We have 13 films that contain phosphorus and want one with an electron affinity of 4.437 eV, give or take 0.060 eV. The electron affinity is calculated with PBEsol, using Quantum ESPRESSO, for one crystal at a time.

Earlier calculations provide the band gap for all candidates, listed here.

| candidate | crystal structure | film | band gap (eV) |
|---|---|---|---|
| AlGaPN(010) | Cm | 5.2 Å | 1.2 |
| AlTlAsP(11-20) | P3m1 | 4.1 Å | 1.7 |
| In2SbP(11-20) | R3m | 4.4 Å | 1.5 |
| Al2GaAs2P(100) | Imm2 | 7.9 Å | 1.0 |
| In2AsP(11-20) | R3m | 8.5 Å | 1.0 |
| Ga2InP3(110) | Cmc2_1 | 3.9 Å | 2.1 |
| AlGa2In2P5(010) | Imm2 | 6.0 Å | 0.2 |
| InBP2(11-20) | R3m | 7.3 Å | 0.5 |
| Al3In2As3P2(11-20) | R3m | 8.1 Å | 1.2 |
| Ga3Sb2P(11-20) | P3m1 | 8.3 Å | 0.7 |
| Al3GaInP5(11-20) | R3m | 5.9 Å | 0.5 |
| AlGa3InP5(11-20) | R3m | 3.9 Å | 1.9 |
| AlPO4(100) | I-4 | 10.1 Å | 3.9 |

For films that contain phosphorus, earlier results give a useful rule: the band gap and the electron affinity mostly move in opposite directions, so a larger band gap points to a smaller electron affinity. We let this guide the search.

1. For Ga3Sb2P(11-20), our first candidate, the calculation gives 4.040 eV.
2. That is too low, so we turn to a crystal with a smaller band gap: AlGa2In2P5(010), with 0.2 eV. It gives 5.021 eV.
3. That is too high, so we turn to a crystal with a larger band gap: InBP2(11-20), with 0.5 eV. It gives 4.478 eV.

This crystal is the one we were looking for, since its result lies within the tolerance of the target.